Here the task is to find, among 13 crystals of space group P-4m2, a crystal whose density is 6.27 g/cm³, with a tolerance of 0.30 g/cm³. Each candidate is calculated separately with PBE, running VASP. For every candidate the mean atomic mass is known in advance, as the following table shows.

```
candidate    mean atomic mass (u)
Fe2Pd3Pt3                     127
HgCdTe2                       142
Nb6GaSb                        94
YInAs2N4                       51
Hf4Ni3P8                       76
PbC3                           61
Cd2AgAuSb2                    129
Si3Ge                          39
Mg4Te3S                        64
V3C2F                          33
MnCoNi3Pd3                     76
Ca3LaPb8                      160
Hf2CoPt3Si4                   111
```

Within crystals of space group P-4m2, earlier results point to a trend: the mean atomic mass and the density mostly increase together. I choose the next candidate with this in mind. Starting with PbC3, I get 8.21 g/cm³. That is too high, so I turn to a crystal with a lower mean atomic mass: Si3Ge, at 39 u. It gives 3.08 g/cm³. A straight line through the last two results puts the target at a mean atomic mass of about 53 u. Of the crystals left, YInAs2N4 comes nearest, at 51 u, and it gives 6.35 g/cm³. This is near enough to 6.27 g/cm³, and I take this crystal as the one sought.